From 11 crystals that contain titanium, a crystal with a formation energy of -3.084 eV/atom, within 0.090 eV/atom, was sought. Each candidate was calculated individually with SevenNet-l3i5 in SevenNet 0.13.0.

Previously calculated values of the mean nearest-neighbour distance for the candidates are summarised below.

```
candidate            mean nearest-neighbour distance (Å)
Zr2TiSiO8 (I-4m2)                                 1.8009
HfTi2Pb3S9 (Cmmm)                                 2.4982
HfTi2CN2 (I4/mmm)                                 2.1375
Ti2TaWSi4 (Pmm2)                                  2.6076
Ti2CN (P4/mmm)                                    2.1509
TiSO (Cmmm)                                       2.1211
Hf2TiPb3O9 (P4/mmm)                               2.1881
Hf3Ti5N8 (Pmmm)                                   2.1619
TiRuO3 (R3c)                                      1.9793
ZrHf2TiO8 (P-4m2)                                 2.0312
Mg2ZrTiO6 (Fm-3m)                                 2.1192
```

The choice was guided by earlier results for crystals that contain titanium, in which a larger mean nearest-neighbour distance mostly went with a higher formation energy.

The initial candidate, TiRuO3, gave a formation energy of -1.890 eV/atom.

The result was too high, so a crystal with a smaller mean nearest-neighbour distance was chosen next: Zr2TiSiO8, with a mean nearest-neighbour distance of 1.8009 Å. It gave -3.101 eV/atom.

This crystal was therefore the one sought, and the search ended.